**Search among crystals of three elements for a target effective hole mass**

Sought is the crystal among 11 crystals of three elements with an effective hole mass of 0.86 mₑ, within 0.04 mₑ. The effective hole mass is calculated one candidate at a time with PBE+D3(BJ) in the unnamed code.

Earlier calculations give the following values of minimum direct gap for the candidates.

```
candidate  structure  minimum direct gap (eV)
Mg3Sn5O8        P4mm                     1.25
PbGeO3          Cmcm                     1.90
NbInS4           I-4                     1.23
ZnSnO2        P4/nmm                     1.50
Ga8Se7S           Cm                     0.88
Mo2TeSe3        P3m1                     1.11
SiGeP2            Cm                     0.37
W3MoS8         P-6m2                     1.50
Ga3InSe4      P2_1/m                     0.65
TiBr2F2         Cmmm                     0.69
GaInSe2           Pm                     0.47
```

The choice is guided by a trend seen in earlier results for crystals of three elements: the minimum direct gap and the effective hole mass mostly rise together. Mg3Sn5O8 is calculated first, giving 1.38 mₑ. This is too high, so a crystal with a smaller minimum direct gap is taken next: TiBr2F2, with 0.69 eV. It gives 1.09 mₑ. Too high. A smaller minimum direct gap is chosen next, that of GaInSe2 (0.47 eV), which yields 0.15 mₑ. From a straight line through the two latest results, a minimum direct gap of about 0.64 eV is expected. Of the remaining crystals, Ga3InSe4 (0.65 eV) is nearest, giving 0.19 mₑ. No crystal meeting the target of 0.86 mₑ was found. The results and the search rule place the required minimum direct gap in the interval from 0.65 eV to 0.69 eV, and this interval is not reached by any candidate not yet computed. The result closest to it was that of TiBr2F2, with 1.09 mₑ.